We look for the strain along [111] under uniaxial stress at which the mean nearest-neighbour distance of CsPbBr3 (cubic perovskite) equals 3.2139 Å, allowing a tolerance of 0.0007 Å. The answer comes from calculations with PBE+D3(BJ) in CP2K 2026.2. For this question, results exist at -2.4, -1.6, -0.8 and 0 % only.

We begin at 0 %, where the calculation gives 3.2235 Å. Because stretching a crystal usually moves its atoms apart, a result that is too high tells us which side to search on. The next run uses -0.8 % and gives 3.2186 Å. The last two results, joined by a straight line, reach the target at about -1.57 %. Taking the nearest available setting, -1.6 %, gives 3.2138 Å. That result is close enough to the target of 3.2139 Å, and no further runs are needed.